In this part I wanted to find out at which share of Pt replaced by Au the volume per atom of Pt (fcc) reaches 17.0 Å³, within 0.1 Å³. To answer this I ran calculations with EAM in LAMMPS 22 Jul 2025. Runs were possible only at 0, 12.5, 50, 75 and 100 %, so I had to choose from these values.

At 0 %, where I began, the value came out as 15.1 Å³. I began with the extreme setting, but the value it gave was too low. All remaining settings lay on one side of it. With 12.5 % I obtained 15.3 Å³. The value was getting closer but had not reached the target yet. I therefore tried 50 %, a bit further on, which gave 16.0 Å³. That step was in the right direction, though not large enough, so I kept going to 75 %. There I got 16.4 Å³. To go further in the same direction, I ran 100 % next and obtained 17.0 Å³. Since this lies within the tolerance, I took it as the final result and stopped.